We want to find the biaxial strain in the (110) plane at which SiO2 (Fd-3m) has an in-plane stress of -4.63 GPa, give or take 0.50 GPa. The runs use PBE in GPAW. Only the following settings are available for runs: -2, -1, +1 and +2 %.

At +2 %, the first calculation comes out at 4.85 GPa. We know that more stretching needs more tensile stress. With the current value too high, the workflow steps to +1 % and obtains 2.45 GPa. The last two results, joined by a straight line, point to about -2.0 %. Running at the nearest available setting, -2 %, gives -4.94 GPa. The result of -4.94 GPa at -2 % is within tolerance, and the search ends here after three runs.

Here is the full list of runs described above, from first to last.

```
strain (%)  in-plane stress (GPa)
2                            4.85
1                            2.45
-2                          -4.94
```